### Selecting a crystal with a target maximum zone-centre phonon frequency without LO shift from crystals of three elements

Among 11 crystals of three elements, the aim was to find one with a maximum zone-centre phonon frequency without LO shift of 277.61 cm⁻¹ within 20.00 cm⁻¹. The maximum zone-centre phonon frequency without LO shift was calculated for one candidate at a time with PET-OMAD-S in UPET 0.3.1.

Earlier calculations had given the mean nearest-neighbour distance of every candidate. These values are collected in the following table.

```
candidate         structure  mean nearest-neighbour distance (Å)
Al2CuAu                P2/m                                 2.64
Li2MgPb             Heusler                                 2.92
NiIrRu2               P-6m2                                 2.57
Si2SnC3              Cmc2_1                                 1.93
VWC                   I-4m2                                 2.00
AlInS2                 C2/c                                 2.43
Ca2SnSb                Amm2                                 3.09
MgHf2Nb                Pmm2                                 2.99
KMgH3      cubic perovskite                                 2.15
In4AsP3                 R3m                                 2.55
TiCoSb         half-Heusler                                 2.52
```

Earlier results for crystals of three elements had shown a tendency for those with a larger mean nearest-neighbour distance to have a lower maximum zone-centre phonon frequency without LO shift, and the search made use of this.

A first calculation for KMgH3 yielded a maximum zone-centre phonon frequency without LO shift of 1217.89 cm⁻¹. The next candidate, MgHf2Nb, was chosen for its larger mean nearest-neighbour distance of 2.99 Å, because the previous value was too high. It gave 277.28 cm⁻¹. This value agreed with the target of 277.61 cm⁻¹ within the tolerance, and the crystal was taken as the one sought.